## Finding the biaxial strain in the (001) plane that gives Si7Ge5 (Cm) the wanted mean nearest-neighbour distance

At what biaxial strain in the (001) plane does the mean nearest-neighbour distance of Si7Ge5 (Cm) come to 2.3822 Å (within 0.0010 Å)? To find out, we ran PBEsol calculations in GPAW 26.7.0. Only a fixed set of settings is available for runs, namely -1, -0.5, 0, +0.5 and +1 %.

At 0 %, the first calculation gives 2.3772 Å. So far the result is too low. The physics helps here: stretching a crystal usually moves its atoms apart. Following that, we go to +1 %, which gives 2.3866 Å. From a straight line through the last two points, the target should be at roughly +0.53 %. At +0.5 %, the nearest setting, we get 2.3821 Å. This is close enough to the target of 2.3822 Å, which ends the search after three runs.